**Screening crystals of two elements for a target transverse speed of sound**

The 11 crystals of two elements are searched for a transverse speed of sound of 2.605 km/s, within 0.100 km/s, by calculating one candidate at a time with PET-MAD-S 1.6 in UPET.

Known mean atomic mass of the candidates:

```
candidate	mean atomic mass (u)
MoP (I4_1md)	63.5
InPt3 (Cu3Au type)	175.0
PtSn2 (fluorite)	144.2
NiO (rock salt)	37.3
Pd3Mo (I4/mmm)	103.8
Si5C7 (Pm)	18.7
CuS (zinc blende)	47.8
SiSn5 (P-3m1)	103.6
AlRu3 (Immm)	82.5
NbC (zinc blende)	52.5
CsBr (rock salt)	106.4
```

In earlier results for crystals of two elements, the transverse speed of sound is mostly lower where the mean atomic mass is higher. Candidates are chosen accordingly.

First candidate: PtSn2, giving 1.464 km/s. The result is too low, so CsBr follows, with a lower mean atomic mass of 106.4 u. It yields 1.229 km/s. The result for CsBr goes the wrong way, showing that mean atomic mass is not all that counts. The search continues. Since the value is too low, the search moves to a lower mean atomic mass: MoP (63.5 u), giving 3.897 km/s. A straight line through the last two results puts the target at a mean atomic mass of about 84.3 u. Of those left, AlRu3 comes nearest (82.5 u) and gives 3.506 km/s. Too high, hence a higher mean atomic mass. Pd3Mo, at 103.8 u, gives 2.580 km/s. With the result inside the tolerance of the target, this crystal is the one sought. The search took five runs.